**Biaxial strain in the (100) plane as a handle on the density of states near the Fermi level of Ti2PtIrSi4 (Pm)**

Here's the question: at which biaxial strain in the (100) plane does the density of states near the Fermi level of Ti2PtIrSi4 (Pm) reach 0.432 states/eV per atom, to within 0.007 states/eV per atom? We answer it with LDA calculations in VASP. Before guessing, remember that the setting can only be -3, -1.5, 0, +1.5 and +3 %, because those are the runs we are able to do.

The first run, at +3 %, gives 0.521 states/eV per atom. Look at where we started: an end of the range, and the value was already too high. Only one direction is left, so we go to +1.5 %, which gives 0.475 states/eV per atom. A straight line through the last two runs hits the target at about +0.1 %. The nearest available setting is 0 %, and there we get 0.434 states/eV per atom. So we are within the tolerance of the target and can stop here.